**Finding a crystal of chosen volume per atom among crystals that contain iron**

Among 13 crystals that contain iron, the task is to find a crystal whose volume per atom is 12.821 Å³ to within 0.100 Å³. The volume per atom is calculated with EAM, in LAMMPS, candidate by candidate. The candidates are listed below with their mean atomic mass, which is already known.

```
candidate    structure  mean atomic mass (u)
Fe7Co5NiPt        Amm2                  67.1
Fe2CoNi8Pt        Amm2                  69.6
Fe2Co3Ni2Pt       Pmmm                  75.1
ZrAlFe4          F-43m                  56.9
FeCo3Ni3Pt       P-4m2                  75.5
Fe2Co3Pd3         Fmmm                  76.0
FePdPt2           Pmmm                 138.1
FePd3Pt4         P-4m2                 144.4
FeNiPt2           Cmmm                 126.2
Fe2Ni2Pd3Pt       Amm2                  92.9
FeCo6Pt7        P4/mmm                 126.8
Fe3Co2            R-3m                  57.1
Fe3Mo            Fm-3m                  65.9
```

Earlier results for crystals that contain iron show that those with a higher mean atomic mass mostly have a larger volume per atom, which guides the choice.

1. First comes Fe2CoNi8Pt. Its volume per atom is 11.133 Å³.
2. The last result is too low, so a crystal with a higher mean atomic mass comes next: FeNiPt2, at 126.2 u. It gives 12.702 Å³.
3. A linear estimate from the last two results places the target near a mean atomic mass of 130.5 u. The closest remaining candidate is FeCo6Pt7, at 126.8 u, which gives 12.871 Å³.

The result is close enough to the target, and the search among crystals stops here.